We want to find, among 15 crystals of space group Imma, a crystal whose mean nearest-neighbour distance is 2.9312 Å, allowing 0.0400 Å. The mean nearest-neighbour distance is calculated for one candidate after another with r2SCAN in VASP.

The table below lists the known mean atomic mass of each candidate.

```
candidate   mean atomic mass (u)
TiCrAgS4                      48
Si2Ge                         43
LaHfNO2                       73
Sr3SiO                        61
Mg3SiO                        23
Ca3SiO                        33
SrPdPt                       130
PdGeO2                        53
In2AsP                        84
MgSn2PbTe4                   122
WSnSe4                       103
LiPTeO6                       29
ZnSnO2                        54
MgHgTe2                      120
SnSeS                         77
```

Among crystals of space group Imma, a higher mean atomic mass has mostly gone with a larger mean nearest-neighbour distance in earlier results. We use this to decide which candidate to try. Our first choice is LaHfNO2. The result is 2.1450 Å. That is too low, so we turn to a crystal with a higher mean atomic mass: SrPdPt, whose mean atomic mass is 130 u. It gives 2.9222 Å. This is the crystal we were looking for, and the search ends here.